For Bi5Sb3 (R3m), the strain along [11-20] under uniaxial stress is sought that brings the mean nearest-neighbour distance to 3.001 Å, within 0.001 Å, using r2SCAN calculations in the unnamed plane-wave code. Only the settings -1.6, -0.8, 0, +0.8 and +1.6 % can be computed.

The search starts at 0 %, which gives 3.005 Å. So far the result is too high. Because stretching a crystal usually moves its atoms apart, the search moves to -1.6 %. The result there is 2.994 Å. The linear estimate from the last two runs is about -0.58 %. The closest setting available is -0.8 %, which gives 3.001 Å. This matches the target within the tolerance. The search ends here, after three runs.